The aim is to find, among 9 silicon-doped crystals that contain carbon, a crystal whose gap between filled and empty levels is 1.40 eV within 0.08 eV. We calculate one candidate after another, using r2SCAN in the unnamed plane-wave code. Before starting, we gather the distances to the site's neighbours of the candidates from earlier calculations, as shown in the table below.

<table>
<tr><th>candidate</th><th>crystal structure</th><th>defect</th><th>mean distance to neighbours (Å)</th></tr>
<tr><td>In2CS</td><td>R3m</td><td>Si-doped, cell of 52 atoms</td><td>1.79</td></tr>
<tr><td>Al2TeC</td><td>R3m</td><td>Si-doped, cell of 64 atoms</td><td>1.81</td></tr>
<tr><td>C</td><td>–</td><td>Si-doped, sheet, cell of 32 atoms</td><td>1.75</td></tr>
<tr><td>LiC2O2</td><td>C2/m</td><td>Si-doped, cell of 50 atoms</td><td>1.55</td></tr>
<tr><td>CsAgC2</td><td>P4_2/mmc</td><td>Si-doped, cell of 32 atoms</td><td>1.66</td></tr>
<tr><td>Y2CS</td><td>R-3m</td><td>Si-doped, cell of 28 atoms</td><td>2.74</td></tr>
<tr><td>CaC2</td><td>C2/m</td><td>Si-doped, cell of 72 atoms</td><td>1.67</td></tr>
<tr><td>Y2CN2O2</td><td>P6_3/mmc</td><td>Si-doped, cell of 42 atoms</td><td>1.57</td></tr>
<tr><td>Ge3C5</td><td>P-43m</td><td>Si-doped, cell of 64 atoms</td><td>1.88</td></tr>
</table>

Previous results for silicon-doped crystals that contain carbon point to a simple trend, in which those with a larger distance to the site's neighbours mostly have a smaller gap between filled and empty levels. The choice of candidates follows this trend.

1. For the first candidate, Si-doped C, the calculation gives 0.13 eV.
2. The result is below the target, so we pick a crystal with a smaller distance to the site's neighbours. Si-doped LiC2O2, at 1.55 Å, gives 1.93 eV.
3. A straight line through the last two results puts the target at a distance to the site's neighbours of about 1.61 Å. Of the candidates left, Si-doped Y2CN2O2 comes nearest (1.57 Å), and it gives 2.42 eV.
4. With Si-doped Y2CN2O2, the result went away from the target, contrary to the rule of thumb. Clearly the distance to the site's neighbours is not the whole story, but we continue. To bring the result down, we choose Si-doped CaC2, whose distance to the site's neighbours is larger at 1.67 Å. The calculation gives 1.37 eV.

This crystal meets the target of 1.40 eV within the tolerance, which ends the search after four runs.